**Target band gap within crystals that contain oxygen**

Among 12 crystals that contain oxygen, one with a band gap of 2.213 eV, within 0.100 eV, is sought. Each candidate gets its own PBEsol calculation in ABINIT 10.8.3.

Earlier calculations give the formation energy of every candidate:

| candidate | formation energy (eV/atom) |
|---|---|
| Al2MoO6 (P-31m) | -2.55 |
| Li3SbO4 (Pmn2_1) | -1.82 |
| LuYAl2O6 (P-3m1) | -3.32 |
| KCaZrNbO6 (F-43m) | -2.92 |
| Cd2MoSiO7 (Cm) | -1.92 |
| Li2ZrMoO6 (R3) | -2.49 |
| HfO2 (P2_1/c) | -3.63 |
| WC3O8 (C2) | -1.04 |
| LuMgScO4 (I4mm) | -2.99 |
| LaAl2BiO6 (R32) | -2.79 |
| MgZn4O5 (R3m) | -1.70 |
| HfTi3O8 (C222) | -3.25 |

For crystals that contain oxygen, earlier calculations found a smaller band gap mostly where the formation energy is higher. The next candidate is picked on that basis.

HfO2 is calculated first and gives 3.967 eV.

That is too high, so the next candidate should have a higher formation energy: Li2ZrMoO6, with -2.49 eV/atom, which gives 3.152 eV.

Linear estimate from the last two results: a formation energy of about -1.18 eV/atom. Next is WC3O8 (-1.04 eV/atom), the closest left, with 0.000 eV.

Following a straight line through the last two results, a formation energy of about -2.06 eV/atom should fit. Cd2MoSiO7, with -1.92 eV/atom, is the nearest remaining and gives 2.276 eV.

The search ends here, with this crystal as the answer.